Dependence of the volume per atom of Sc2Nb2CN3 (R-3m) on the biaxial strain in the (0001) plane

At which biaxial strain in the (0001) plane does the volume per atom of Sc2Nb2CN3 (R-3m) come to 11.178 Å³, within 0.020 Å³? I answered this with calculations using PET-MAD-S 1.6 in UPET. Only -3, -2, -1 and 0 % can be used as settings.

At 0 %, the first calculation yields 11.322 Å³. At this point the result was too high. It is known that stretching a crystal usually gives it more volume, so the next run used -2 % and gave 11.028 Å³. Drawing a straight line through the two most recent results puts the target at roughly -1.0 %. The nearest setting I can use is -1 %. It gives 11.170 Å³. This falls within the tolerance, which ends the search after three runs.